# Finding a change in volume per atom match among cadmium-doped crystals

Which of 12 cadmium-doped crystals has a change in volume per atom of 4.16 %, within 0.20 %? Candidates are calculated one by one with PBEsol in the unnamed plane-wave code. For each candidate, distance to the site's neighbours is already known from earlier calculations:

| candidate | crystal structure | defect | mean distance to neighbours (Å) |
|---|---|---|---|
| TaAlCo2 | Heusler | Cd-doped, cell of 32 atoms | 2.6318 |
| BaSi2 | Pnma | Cd-doped, cell of 24 atoms | 2.8731 |
| AlBiO3 | R3c | Cd-doped, cell of 40 atoms | 2.4009 |
| Li3Bi | Fm-3m | Cd-doped, cell of 32 atoms | 2.9820 |
| MgGa2SiN4 | I-42m | Cd-doped, cell of 40 atoms | 2.1675 |
| LaYAl2O6 | R32 | Cd-doped, cell of 40 atoms | 2.1440 |
| In3Au2Sn | R3m | Cd-doped, cell of 24 atoms | 2.8516 |
| NbAlO4 | C2/m | Cd-doped, cell of 36 atoms | 2.1553 |
| InNi | CsCl type | Cd-doped, cell of 32 atoms | 2.7173 |
| TaC | rock salt | Cd-doped, cell of 54 atoms | 2.3133 |
| In | bcc | Cd-doped, cell of 32 atoms | 3.1665 |
| GaFeCo2 | Heusler | Cd-doped, cell of 32 atoms | 2.5293 |

The choice follows a trend seen before in cadmium-doped crystals. A larger distance to the site's neighbours there mostly means a smaller change in volume per atom. Cd-doped MgGa2SiN4 is run first and gives 1.83 %. The result is below target, so Cd-doped LaYAl2O6, with a smaller distance to the site's neighbours of 2.1440 Å, is next. It gives 4.21 %. That matches the target of 4.16 %, so this crystal is the answer. Search closed after two runs.